The task is to find the strain along [100] under uniaxial stress at which Ti2RuMo2 (I4/mmm) has a uniaxial stress of -6.8 GPa, within 0.9 GPa. The calculations use MACE-MPA-0 in MACE. Results can be obtained at -2.4, -1.2, +1.2 and +2.4 % only.

The search begins at -2.4 %, which gives -8.6 GPa.

So far the value is too low. It is known that more stretching needs more tensile stress. This points to -1.2 % as the next setting. The result is -4.3 GPa. The search ends without a match. Between the neighbouring settings -2.4 % and -1.2 %, the results bracket -6.8 GPa. Neither is close enough. The best is -2.4 %, with -8.6 GPa. A straight line puts the target at about -1.9 %.